Which shear strain between [11-20] and [1-100] gives CsCdBr3 (P6_3/mmc) the required band gap

We search for the shear strain between [11-20] and [1-100] that brings the band gap of CsCdBr3 (P6_3/mmc) to 3.03 eV within 0.01 eV, using revPBE in GPAW 26.7.0. We relax all structures with PBEsol before these calculations. The available runs cover 0, +1.8, +3.6 and +5.4 % and no settings in between.

Starting at 0 %, the result is 3.10 eV. The search opens at the extreme end of the range, and the result there is too high. That leaves settings on one side only. We run +1.8 % next and obtain 3.07 eV. A straight line through the last two runs reaches the target at about +4.2 %. The nearest available setting is +3.6 %, which gives 3.03 eV. That meets the target of 3.03 eV within the tolerance, and the search stops.